### Mean nearest-neighbour distance of AlGa2InP4 (Cm) as a function of biaxial strain in the (010) plane

At which biaxial strain in the (010) plane does the mean nearest-neighbour distance of AlGa2InP4 (Cm) reach 2.43 Å, within 0.01 Å? We answer this with PBE calculations in VASP. Settings available for runs: -2, -1, 0, +1 and +2 %. Intermediate values are not covered.

At 0 %, the calculation gives 2.40 Å.

The value so far is too low. Since stretching a crystal usually moves its atoms apart, the next setting is +2 %, which gives 2.43 Å.

The result lies within the tolerance, and the search ends after two runs.